An effective hole mass of 1.739 mₑ, within 0.060 mₑ, is sought among 11 crystals that contain silicon. Candidates are calculated one after another with GLLB-SC in GPAW. Before the calculations, all structures were relaxed with r2SCAN. For each candidate, the band gap was calculated earlier. These values appear below.

```
candidate           band gap (eV)
TiSi3O8 (C2/m)                3.9
ZrZn4SiGeSnN8 (P1)            3.1
HfSiC2 (P6_3mc)               2.2
SiS2 (P6_222)                 3.6
Si3SnO8 (C2/m)                6.1
Si2Ge2Sn (Cm)                 0.5
Si9Sn (I-4)                   1.0
TiSiS4 (I4_1/amd)             1.7
Si8Ge7C (C2)                  0.7
SiGe3O8 (C2)                  6.9
ZrSi2GeO8 (C2/m)              5.9
```

For crystals that contain silicon, earlier results link a larger band gap with a larger effective hole mass in most cases. The choice of the next candidate followed this rule.

1. The search starts with SiS2. The result is 1.070 mₑ.
2. The value is too low. The search moves to a larger band gap. ZrSi2GeO8, with 5.9 eV, gives 1.848 mₑ.
3. This is too high. A crystal with a smaller band gap is next. This is TiSi3O8, with a band gap of 3.9 eV. It gives 1.752 mₑ.

This is the crystal that was looked for. No further crystals were checked.